## Adjusting biaxial strain in the (0001) plane to set the Fermi velocity of ZrTi2 (P6/mmm)

Calculations with PBEsol in SIESTA 5.4.2 were used to find the biaxial strain in the (0001) plane at which the Fermi velocity of ZrTi2 (P6/mmm) came to 2.45 ×10⁵ m/s, to within 0.01 ×10⁵ m/s. Runs were available for 0, +0.5, +1 and +1.5 %, and only for these.

The search began at 0 %, which gave 2.51 ×10⁵ m/s. With the first run at the end of the range and its value too high, only one direction was left to search. The run at +0.5 % followed and returned 2.45 ×10⁵ m/s. This lay close enough to 2.45 ×10⁵ m/s, and the search was ended after two runs.